The question here is which biaxial strain in the (110) plane brings the mean nearest-neighbour distance of Cu2Ir (I4/mmm) to 2.525 Å within 0.002 Å. It is answered with PBEsol calculations in VASP 6.6.1. The choice is limited to -1.5, -1, -0.5 and 0 %, because runs were possible only at these settings.

At -1.5 %, the first calculation gives 2.511 Å. Up to this point the value was too low. It is known that stretching a crystal usually moves its atoms apart, so the search moved to -0.5 % and obtained 2.539 Å.

The last two runs give a linear estimate of about -1.00 %. The nearest setting to this is -1 %, where the result is 2.525 Å. This meets the target within the tolerance, which ended the search.